Finding the strain along [11-20] under uniaxial stress that gives AlGa2AsN2 (P3m1) its target volume per atom

We look for the strain along [11-20] under uniaxial stress that gives AlGa2AsN2 (P3m1) a volume per atom of 14.408 Å³, to within 0.010 Å³, using PBEsol in VASP 6.6.1. We can run the calculations only at 0, +1.2, +2.4 and +3.6 %.

At 0 % the calculation returns 14.138 Å³. The value so far is too low. Since stretching a crystal usually gives it more volume, the next run moves to +1.2 %, which gives 14.229 Å³. A straight line through the last two runs reaches the target at about +3.6 %. The nearest available setting is +3.6 %, and it gives 14.413 Å³. That lies close enough to 14.408 Å³, and the search ends after three runs.